Screening of films with (110) faces that contain nitrogen for a target surface energy

Among 9 films with (110) faces that contain nitrogen, a crystal with a surface energy of 2.75 J/m² within 0.08 J/m² is sought. The candidates are calculated one after another with PBE in CP2K.

As a starting point, the mean nearest-neighbour distance of each candidate, as determined in earlier calculations, is shown below.

| candidate | crystal structure | film | mean nearest-neighbour distance (Å) |
|---|---|---|---|
| Ti2CN(110) | P4/mmm | 6.4 Å | 2.09 |
| ZrHfN2(110) | P4/mmm | 6.9 Å | 2.22 |
| YInN2(110) | P4/mmm | 11.9 Å | 2.36 |
| YScInN3(110) | I4mm | 9.5 Å | 2.26 |
| ScInN2(110) | P4/mmm | 4.6 Å | 2.20 |
| BN(110) | zinc blende | 6.4 Å | 1.51 |
| ZrN(110) | rock salt | 8.1 Å | 2.20 |
| HfTiCN(110) | P4/mmm | 4.5 Å | 2.14 |
| VN(110) | zinc blende | 7.7 Å | 1.85 |

In earlier results for films with (110) faces that contain nitrogen, crystals with a larger mean nearest-neighbour distance were mostly found to have a lower surface energy, and this was taken into account in choosing the next candidate.

The first crystal examined is YInN2(110), and its surface energy is 0.81 J/m².

The value is too low, and VN(110), having a smaller mean nearest-neighbour distance of 1.85 Å, is therefore examined. It gives 1.47 J/m².

This result is too low, so a crystal with a smaller mean nearest-neighbour distance is taken next: BN(110), with a mean nearest-neighbour distance of 1.51 Å. It gives 2.88 J/m².

No further crystal was identified. From the results obtained so far and the rule used to guide the search, the desired crystal is expected to have a mean nearest-neighbour distance between 1.51 Å and 1.85 Å, yet none of the remaining candidates falls in this interval. The closest value was found for BN(110), at 2.88 J/m².